Choice of the biaxial strain in the (11-20) plane for a given density of MnAlFe2 (Heusler)

This section finds the biaxial strain in the (11-20) plane that gives MnAlFe2 (Heusler) a density of 7.73 g/cm³. The tolerance is 0.02 g/cm³. LDA calculations in VASP 6.6.1 are used. Only the settings -2, -1, 0, +1 and +2 % can be used.

A first calculation at 0 % yields 7.55 g/cm³. The value so far is too low. Since stretching a crystal usually lowers its density, the next setting is -1 %. It gives 7.66 g/cm³. From a straight line through the last two points, the target lies at about -1.6 %. The run at -2 % gives 7.77 g/cm³. The results for -2 % and -1 % lie on either side of 7.73 g/cm³. The two settings are neighbours, and both results miss the tolerance. -2 % is the closest, with 7.77 g/cm³. A straight line between the results reaches the target at roughly -1.6 %.

All runs described above are listed here in order.

| strain (%) | density (g/cm³) |
|---|---|
| 0 | 7.55 |
| -1 | 7.66 |
| -2 | 7.77 |